Determination of the pressure at which AlB3N4 (Pmm2) attains a specified minimum direct gap

For AlB3N4 (Pmm2), runs with PBEsol+D3(BJ) in GPAW 26.7.0 were used to locate the pressure that gives a minimum direct gap of 2.68 eV ± 0.01 eV. The crystal structures were relaxed beforehand with PBE+D3(BJ). Results exist for the settings 0, 2, 4 and 8 GPa only. Intermediate settings were not computed.

A first calculation at 4 GPa gives 2.50 eV.

Being too low, the result calls for a second run. With no direction known from one run, 8 GPa is chosen, giving 2.40 eV.

The last step went the wrong way. A run on the other side, at 2 GPa, gives 2.57 eV.

A straight line through the last two runs reaches the target at about −1.9 GPa. The nearest available setting is 0 GPa, which gives 2.68 eV.

With this result the target of 2.68 eV is met within the tolerance, and the search ends.

The table below summarises the runs described above, listed in the sequence in which they were made.

| pressure (GPa) | minimum direct gap (eV) |
|---|---|
| 4 | 2.50 |
| 8 | 2.40 |
| 2 | 2.57 |
| 0 | 2.68 |